# The density of crystals with the Heusler structure: locating a target value

Among 13 crystals with the Heusler structure, one is to be found whose density equals 10.7 g/cm³ within a tolerance of 0.3 g/cm³. The candidates are calculated one after another, with PBE in VASP. The search is guided by the mean atomic mass, which is known for each candidate and given in the table below.

```
candidate  mean atomic mass (u)
LiGa2Ni                      51
TbInAu2                     167
Ga2AgAu                     111
LiGa2Pd                      63
Al2FeCo                      42
BaSrCd2                     112
MgInPd2                      88
Ti2NbPt                      96
Ta2OsMo                     162
ZrCu2Hg                     105
AlFeCo2                      50
LiGa2Pt                      85
CaLi2Si                      21
```

Among crystals with the Heusler structure, a higher mean atomic mass has mostly been found to go with a higher density. The choice of candidates is guided accordingly. The first candidate is LiGa2Pd, and its density is found to be 7.1 g/cm³. This is too low, so a crystal with a higher mean atomic mass is taken next: ZrCu2Hg, whose mean atomic mass is 105 u. It gives 10.6 g/cm³. The search is concluded here, as this crystal gives the required value.